# Which strain along [010] under uniaxial stress gives Al4Ga4As5P3 (Pm) the wanted minimum direct gap

For Al4Ga4As5P3 (Pm), we vary the strain along [010] under uniaxial stress and calculate the minimum direct gap with HSE06@PBE in GPAW until it meets 1.881 eV, within 0.001 eV. A relaxation with PBEsol precedes these calculations and supplies the crystal structures. For this question, the workflow performs runs at -1.6, -0.8, 0, +0.8 and +1.6 % and at no intermediate setting.

At 0 %, the first calculation yields 1.859 eV. The value lies below the target. A single run gives no direction, so we try -1.6 % next and obtain 1.881 eV. The result matches the target of 1.881 eV within the tolerance, and the search stops after two runs.